The question is which of 11 crystals of two elements has a volume per atom of 11.5 Å³, within 0.9 Å³. I calculated candidates one at a time using PET-MAD-S 1.6 in UPET. I had the mean atomic mass for every candidate beforehand. Here it is:

```
candidate	structure	mean atomic mass (u)
ZrTa2	I4/mmm	151.0
HfNi	Cmcm	118.6
Li9Ge4	P6_3/mmc	27.2
B4C3	R-3m	11.3
TaMo5	P4/mmm	110.1
AlCu3	Pmmn	54.4
YC2	P6/mmm	37.6
TeSe2	P4_32_12	95.2
LaTe	CsCl type	133.3
Li2O	antifluorite	10.0
InSb	zinc blende	118.3
```

For crystals of two elements, earlier results point to a pattern: a higher mean atomic mass usually comes with a larger volume per atom. That is what I went by here.

1. The search starts at B4C3, whose volume per atom is 6.5 Å³.
2. That is too low, so next is a crystal with a higher mean atomic mass: YC2, with 37.6 u. It gives 10.7 Å³.

This crystal is the match, and the search is finished after two runs.